## Selecting from crystals that contain gallium a crystal with a required shear modulus

Out of 13 crystals that contain gallium, I looked for one with a shear modulus of 41.9 GPa, within 2.0 GPa. Each candidate was calculated in turn using MACE-MPA-0+D3(BJ) in MACE 0.3.16. Earlier calculations give the volume per atom for every candidate, as shown in the following table.

\begin{tabular}{lr}
\hline
candidate & volume per atom (Å³) \\
\hline
Zn2AlGa2InO8 (C2/m) & 11.0 \\
GaP (wurtzite) & 20.3 \\
Ga8Te3Se3S2 (P3m1) & 25.9 \\
Zn3AlGa2Tl3O12 (Cm) & 12.4 \\
AlGa4Sb5 (I-4m2) & 28.7 \\
Ga4Se3S (P3m1) & 24.2 \\
AlGaSeS (P3m1) & 23.3 \\
Ba2TaGaN4 (P4mm) & 16.3 \\
GaAs (wurtzite) & 22.9 \\
LuGaO3 (R32) & 11.6 \\
Y2Al3GaN6 (Cm) & 12.8 \\
Ga2In2SbAs3 (Pm) & 27.2 \\
Al5Ga3In2N10 (Pm) & 9.5 \\
\hline
\end{tabular}

Previous results indicate that, for crystals that contain gallium, those with a larger volume per atom tend to have a lower shear modulus. I used this to select the candidates.

For the first candidate, Ga8Te3Se3S2, the shear modulus is 18.9 GPa. As this is too low, a crystal with a smaller volume per atom was needed, and GaP, at 20.3 Å³, gives 40.6 GPa. As this falls within the tolerance, this crystal is the one sought, and no further crystals were examined.